We look for a crystal among 12 crystals of space group Cm whose minimum direct gap is 2.8 eV, to within 0.1 eV. Each candidate is calculated in turn, using PBE in VASP.

Below, the candidates are listed with their known mean atomic mass.

\begin{tabular}{lr}
\hline
candidate & mean atomic mass (u) \\
\hline
AlGaIn3N5 & 51.12 \\
Zn2Cd3HgSe6 & 95.20 \\
AlB4SbAs4 & 49.17 \\
YSc3In2N6 & 44.79 \\
Mg3ZnS4 & 33.32 \\
Al4AsP3 & 34.47 \\
Tl6SbPO6 & 105.36 \\
Ga2InP3 & 57.86 \\
Sc2AlGaInN5 & 37.15 \\
KScCd2F8 & 38.40 \\
Y2In3BN6 & 51.43 \\
Ge2Sb2Te3S2 & 92.86 \\
\hline
\end{tabular}

Earlier results for crystals of space group Cm show that those with a higher mean atomic mass mostly have a smaller minimum direct gap. This trend guides the choice of candidates. The search begins with Sc2AlGaInN5, which gives a minimum direct gap of 2.0 eV. The value is below the target. The next candidate needs a lower mean atomic mass. Mg3ZnS4 has 33.32 u and gives 2.8 eV. This crystal meets the requirement. The search ends after two runs.